Which of 11 crystals that contain sulfur has a mean nearest-neighbour distance of 2.4050 Å, within 0.0090 Å, is examined here with PET-OMat-S in UPET, the mean nearest-neighbour distance being calculated for one candidate at a time.

Known values of the mean atomic mass for the candidates are collected in the following table.

```
candidate,structure,mean atomic mass (u)
PdS,NiAs type,69.2
Cd5TeSe2S2,R3m,91.2
Na3BSeS2,C2/c,31.8
Hg6TeSeS4,P3m1,128.2
Cd2Hg2SeS3,Pmm2,100.1
Ge2Bi2S5,Cm,80.4
Zn8Cd2TeSeS8,Pm,60.5
Mn2HgS3,Imm2,67.8
Na2AlGaS4,I-4,33.9
Mg3S2,R32,27.4
TiSnS4,Cmmm,49.1
```

The choice of candidates was guided by earlier results for crystals that contain sulfur, according to which those with a higher mean atomic mass mostly show a larger mean nearest-neighbour distance. For Mn2HgS3, the first crystal calculated, the mean nearest-neighbour distance comes out as 2.4522 Å. The value is too high, and TiSnS4, having a lower mean atomic mass of 49.1 u, is therefore examined. It gives 2.4547 Å. Contrary to expectation, the calculation of TiSnS4 moves the result away from the target. The mean atomic mass is thus not all that counts, and the search is continued. To lower the result, a crystal with a lower mean atomic mass is selected: Na2AlGaS4 (33.9 u). Its calculation yields 2.4059 Å. The target of 2.4050 Å is reached within the tolerance, and the search was completed after three runs with this crystal.